Using PBEsol in VASP, I searched for the strain along [111] under uniaxial stress at which K3AuO (Pm-3m) has a volume per atom of 28.47 Å³, with a tolerance of 0.01 Å³. The calculations were limited to the settings 0, +0.8, +1.6 and +2.4 %. Any answer therefore refers to one of these values rather than to a point in between.

The first run, at 0 %, gives 28.20 Å³.

It is known that stretching a crystal usually gives it more volume. As the result up to this point was too low, this pointed towards +0.8 %, which gave 28.29 Å³.

The last two runs, joined by a straight line, point to about +2.40 %. At +2.4 %, the closest setting to that, the value is 28.47 Å³.

This is close enough to 28.47 Å³ to meet the tolerance, and so the search ended.